The task is to find, among 12 crystals of space group Pc, a crystal with a band gap of 0.61 eV, within 0.10 eV. Each candidate is calculated in turn with LAK in VASP. Structural relaxation was done in a separate step with PBEsol, ahead of these calculations. Here are the candidates together with their known mean atomic mass.

| candidate | mean atomic mass (u) |
|---|---|
| HfTiSe4 | 90.37 |
| TaNbN2 | 75.47 |
| ZrVSe4 | 76.34 |
| SnSiO4 | 35.13 |
| Mg2GeSnN4 | 37.00 |
| ZrTiO4 | 33.85 |
| HfWN2O2 | 70.39 |
| ZrHfSe4 | 97.60 |
| Mg2SiGeN4 | 25.67 |
| Si6GeSn4C | 60.67 |
| TiWO4 | 49.28 |
| TaNbBi2 | 172.95 |

In earlier results for crystals of space group Pc, mean atomic mass and band gap mostly move in opposite directions: a higher mean atomic mass tends to mean a smaller band gap.

1. Our first calculation is for HfWN2O2, and it gives a band gap of 1.28 eV.
2. That is too high, so the next candidate should have a higher mean atomic mass: HfTiSe4, with 90.37 u. It gives 0.63 eV.

That lies close enough to 0.61 eV, so this is the crystal the search was meant to find.